Here is a search problem. For TiCu (P4/nmm), at which biaxial strain in the (110) plane does the strain normal to the plane come to 2.29 % within 0.20 %? The runs use optB88-vdW in VASP. Only the settings -3, -1.5, +1.5 and +3 % are open to us, so we work with these.

Our first try is at +1.5 %, and it comes out at -1.17 %. The value so far is too low. Since a crystal that is stretched in a plane usually gets thinner across it, the next setting should be -1.5 %. It gives 1.15 %. From the last two results, a straight line suggests about -3.0 %. So we try -3 %, the nearest available setting. The result is 2.20 %. This meets the target of 2.29 % within the tolerance, which took three runs in all.